Runs with PBEsol in GPAW are to find the strain along [0001] under uniaxial stress at which the volume per atom of AlBiO3 (R3c) is 11.19 Å³, within 0.02 Å³. Choice of setting is restricted to -2.4, -1.2, 0, +1.2 and +2.4 %.

Beginning at 0 %: 11.09 Å³.

Value too low. Because stretching a crystal usually gives it more volume, the search moves to +1.2 %. Result: 11.19 Å³.

Done: +1.2 % gives 11.19 Å³, close enough to 11.19 Å³, in two runs.